Task: find the strain along [001] under uniaxial stress at which the mean nearest-neighbour distance of ZrTi3O8 (P2) reaches 1.927 Å, within 0.001 Å. Calculations with rigid-ion Morse in LAMMPS answer this. Runs are possible only at -1.6, -0.8, 0, +0.8 and +1.6 %.

Starting at 0 % yields 1.924 Å. Because stretching a crystal usually moves its atoms apart, a value that is too low calls for a move toward +1.6 %. There the result is 1.931 Å.

A straight line through the last two runs reaches the target near +0.69 %. The nearest available setting is +0.8 %, which gives 1.927 Å. Here the search ends, since the result is within the tolerance.